**Target mean nearest-neighbour distance for Hf2TeSeS2 (single layer): a search over biaxial strain in its plane**

Using PET-MAD-S 1.6+D3(BJ) in UPET 0.3.1, I look for the biaxial strain in its plane at which Hf2TeSeS2 (single layer) reaches a mean nearest-neighbour distance of 2.6090 Å, within 0.0004 Å. I can run calculations only at the following settings: 0, +0.5, +1 and +1.5 %.

The first run, at 0 %, gives 2.6065 Å. The value so far is too low. Since stretching a crystal usually moves its atoms apart, I moved to +0.5 %, which gives 2.6092 Å. The value is close enough to 2.6090 Å, so I end the search after two runs. By interpolation, the setting for exactly 2.6090 Å is about +0.463 %.